Which of 11 crystals of space group Amm2 has a density of 5.5 g/cm³, within 0.3 g/cm³? The density is calculated with PBE in VASP, one candidate at a time.

For all candidates, the mean atomic mass is known in advance. It is given below.

```json
[
  {"candidate": "Li4Co3MoP4", "mean atomic mass (u)": 35.4},
  {"candidate": "Lu3InPt3Sn2", "mean atomic mass (u)": 162.5},
  {"candidate": "LuCoC2", "mean atomic mass (u)": 64.5},
  {"candidate": "Ba2AlSb", "mean atomic mass (u)": 105.9},
  {"candidate": "Li4Fe3MoP4", "mean atomic mass (u)": 34.6},
  {"candidate": "Sr2ZrHfO6", "mean atomic mass (u)": 54.1},
  {"candidate": "Mn3CuAu2Sn2", "mean atomic mass (u)": 107.5},
  {"candidate": "MnCu7Bi4", "mean atomic mass (u)": 111.3},
  {"candidate": "Zr3Hf2TiC2N4", "mean atomic mass (u)": 63.2},
  {"candidate": "MgCd2CuO4", "mean atomic mass (u)": 47.1},
  {"candidate": "Ni2Pd4Ge3", "mean atomic mass (u)": 84.6}
]
```

Earlier work on crystals of space group Amm2 shows a trend. A higher mean atomic mass mostly comes with a higher density. The next candidate is chosen with this in mind.

First comes Li4Fe3MoP4. Its result is 4.1 g/cm³. Too low. The next candidate should have a higher mean atomic mass. Sr2ZrHfO6, at 54.1 u, gives 6.2 g/cm³. From the last two results, a linear estimate gives a mean atomic mass of about 47.6 u. Among the remaining crystals, MgCd2CuO4 is nearest, at 47.1 u. The calculation gives 5.6 g/cm³. This is the crystal that was looked for. The search took three runs.